The aim is to find the biaxial strain in the (100) plane at which TiCo2Ni (P4/mmm) has a maximum atomic spin moment of 0.57 μB, within 0.01 μB. The maximum atomic spin moment is calculated with LDA in GPAW. The geometries were taken from an earlier relaxation with PBEsol. The available settings are limited to -1.6, -0.8, 0, +0.8 and +1.6 %.

The search begins at 0 %, with a result of 0.69 μB. The result is too high. With only one point the direction is unknown, so the next run is at +0.8 %, giving 0.75 μB. A straight line through the last two runs reaches the target at about -1.60 %. The nearest available setting is -1.6 %, which gives 0.57 μB. The result lies within the tolerance, so the search stops here.